The question here is which biaxial strain in the (100) plane gives SrLaGaO4 (I4mm) a static permittivity of 28.96, to within 0.20. Calculations with PBEsol, run in VASP 6.6.1, are used to answer it. The possible settings for a run are limited to -1.5, -1, -0.5 and 0 %, so the answer has to be found among these values.

Run 1 is made at 0 %. It gives 32.17. The value obtained at the extreme setting used first is too high. This leaves only the settings on one side to be examined, beginning with −0.5 %, for which the calculation gives 30.60. A linear estimate from the last two points puts the target near −1.02 %, so the run is made at −1 %, the closest setting available, and gives 29.67. Assuming a straight-line dependence through the last two runs, the target would be met at about −1.38 %. At −1.5 %, the nearest available setting, the result is 28.97. The result lies close enough to the target of 28.96, and the search stops after four runs.